This search looks for the biaxial strain in the (100) plane at which the mean nearest-neighbour distance of Ti2Mo2CN (I-4m2) comes to 2.007 Å, within 0.001 Å. Each run uses PET-OMAD-S in UPET. Only the values -1.2, 0, +1.2 and +2.4 % can be sampled in the calculations.

We start at 0 %. The result is 2.014 Å. The last value was too high. It is known that stretching a crystal usually moves its atoms apart. This points to -1.2 % as the next setting. The run gave 2.007 Å. This is within the tolerance of the target. The search ends here.